Search among crystals of 5 elements for a specified band gap

The question addressed here is which of 9 crystals of 5 elements reaches a band gap of 0.58 eV, with a tolerance of 0.01 eV. It is answered by calculating the band gap with PBE+D3 in GPAW 26.7.0, candidate by candidate. The calculations start from structures that had already been relaxed at the PBE+D3(BJ) level. Each candidate is listed below with its previously known mean atomic mass.

```
candidate      structure  mean atomic mass (u)
Bi4Sb4TeSe6S5         Pm                104.23
Ga6In6Te2Se9S       P31m                 87.72
Ga3In9TeSe6S5       P31m                 83.51
BiSbTeSeS            R3m                113.87
Bi2Sb2Te2Se3S         Pm                118.57
GaIn3TeSe2S         P31m                 91.47
Ga6In6TeSe9S2       P31m                 83.74
Bi4Sb4Te5Se6S         Pm                123.34
Bi2Sb2TeSe3S2         Pm                109.01
```

The search is guided by earlier results for crystals of 5 elements: in these, a higher mean atomic mass is mostly accompanied by a smaller band gap.

1. Bi2Sb2TeSe3S2 is taken as the starting candidate, and its band gap is found to be 0.25 eV.
2. With the value too low, Ga3In9TeSe6S5 is chosen next for its lower mean atomic mass of 83.51 u. The calculation returns 0.58 eV.

This lies within the tolerance around the target of 0.58 eV, so this crystal is the one sought. The search required two runs.